The task is to identify which of 13 crystals that contain aluminium has a shear modulus of 32.9 GPa, within 2.0 GPa. The shear modulus is calculated with SevenNet-0 in SevenNet, one candidate at a time.

The candidates and their formation energy, as known from earlier calculations, are given in the table below.

| candidate | formation energy (eV/atom) |
|---|---|
| Al2CuPtRu2 (P4mm) | -0.4339 |
| Al2GaAsP2 (Cm) | -0.5275 |
| Al3AsP2 (Imm2) | -0.5990 |
| Al2In3As4P (Imm2) | -0.3355 |
| Sc2AlRuO6 (R3) | -2.6783 |
| Sc5AlN6 (C2/m) | -1.7977 |
| TiNbAlC (P-6m2) | -0.6669 |
| Al8NiCuIr2 (C222) | -0.5822 |
| Al3Ga2BAs6 (P31m) | -0.2975 |
| Mn4AlGaC2 (P-6m2) | -0.1820 |
| Al2GaIn2P5 (R3m) | -0.4038 |
| YAl4Ga2InO12 (R3) | -2.5153 |
| CaLaAlO4 (I4mm) | -3.2248 |

Among crystals that contain aluminium, a higher formation energy has in earlier results mostly gone with a lower shear modulus, and the selection is guided accordingly. The first calculation, for Al3Ga2BAs6, gives 30.0 GPa. Since the result is too low, the search moves to a lower formation energy. The candidate Al2GaIn2P5, whose formation energy is -0.4038 eV/atom, gives 29.5 GPa. The value obtained for Al2GaIn2P5 runs counter to the rule of thumb and lies further from the target. Other influences besides the formation energy are thus at work, and the search goes on. As the result falls short of the target, the next candidate should have a lower formation energy. Al2GaAsP2, at -0.5275 eV/atom, is chosen and yields 32.7 GPa. It is thus the crystal that was sought, and the search ends here.